I want the minimum direct gap of NaLi7O4 (Cm) to come to 4.30 eV, within 0.02 eV, and I search for the biaxial strain in the (010) plane that achieves this with PBE calculations in VASP 6.6.1. Before these calculations, I relaxed the crystal structures with a different method, PBEsol. I can only run the calculations at -0.5, 0, +0.5 and +1 %, so the answer must be picked from these settings.

At +1 %, the first result is 4.25 eV.

Too low on the first run, at a setting that cannot be pushed further: so the remaining candidates all lie on one side. The next run uses 0 % and gives 4.40 eV.

The linear estimate from the last two runs is about +0.67 %. I use +0.5 %, the nearest available setting, which gives 4.33 eV.

I have to stop without a setting that fits. +0.5 % and +1 % sit next to each other and bracket 4.30 eV, but each result is outside the tolerance. Of the two, +0.5 % comes closest at 4.33 eV. On a straight line between them, the target would be met at about +0.69 %.